# Adjusting the biaxial strain in the (001) plane to obtain the required volume per atom in CoNiSi4 (P4/mmm)

For CoNiSi4 (P4/mmm), the biaxial strain in the (001) plane is sought at which the volume per atom equals 13.07 Å³ within 0.02 Å³. The search uses revPBE as implemented in SIESTA 5.4.2. The available runs are restricted to -3.6, -2.4, -1.2 and 0 %.

Starting at -3.6 % yields 12.84 Å³. The value so far is too low. Since stretching a crystal usually gives it more volume, the next setting lies on the side this indicates, and -1.2 % gives 13.08 Å³.

This is within tolerance of the target, so the search ends here. By interpolation between the calculated points, the value would equal 13.07 Å³ at roughly -1.30 %.